**Looking among crystals that contain niobium for one with a given density of states near the Fermi level**

Among 16 crystals that contain niobium, which one reaches a density of states near the Fermi level of 0.21 states/eV per atom, within 0.03 states/eV per atom? Candidates are calculated one by one with PBE in the unnamed plane-wave code. Earlier calculations give the mean nearest-neighbour distance of every candidate, listed below.

| candidate | mean nearest-neighbour distance (Å) |
|---|---|
| Nb3Au (Pm-3n) | 2.70 |
| Nb4VN5 (I4/mmm) | 2.15 |
| Nb4PC2S (P-6m2) | 2.31 |
| LiZrNbAu (Pmm2) | 2.70 |
| TaNb2P3 (P-6m2) | 2.54 |
| HfTiNb3Ru5 (Pm) | 2.67 |
| NbCoSi2 (Pmmm) | 2.56 |
| TiNbSi2Ge2 (F222) | 2.60 |
| HfNbSi2 (Pmc2_1) | 2.54 |
| Nb2CrB2 (P4/mbm) | 2.18 |
| LiZrNbCu (Pmm2) | 2.64 |
| KScNb2O6 (P4/mmm) | 2.15 |
| NbWSi2 (Pmc2_1) | 2.53 |
| NbSn2BiO6 (P4/mmm) | 2.24 |
| Nb2CuPt (P4/mmm) | 2.70 |
| NbCoSi2 (P4/mmm) | 2.62 |

The choice is guided by a trend seen in earlier results for crystals that contain niobium: a larger mean nearest-neighbour distance mostly goes with a higher density of states near the Fermi level.

First up is LiZrNbCu, which gives 0.82 states/eV per atom. Since the result is above the target, I picked NbSn2BiO6, with a smaller mean nearest-neighbour distance of 2.24 Å, and got 0.23 states/eV per atom. With that, the search is over, since this crystal meets the target within tolerance.